## Target electron affinity of HgSe (zinc blende) and the corresponding thickness of a film with (110) faces

We require the thickness of a film with (110) faces that brings the electron affinity of HgSe (zinc blende) to 4.32 eV (tolerance 0.03 eV). Runs were made with VASP at the HSE06 level. The crystal structures were relaxed beforehand with PBEsol. For this study, calculations are possible at 6.6, 8.8, 10.9 and 13.1 Å and at no other setting.

Starting at 8.8 Å, the value obtained is 4.49 eV. The result exceeds the target, but one run cannot show the trend. A second run at 6.6 Å gives 4.31 eV. This is within tolerance of the target, so the search ends after two runs.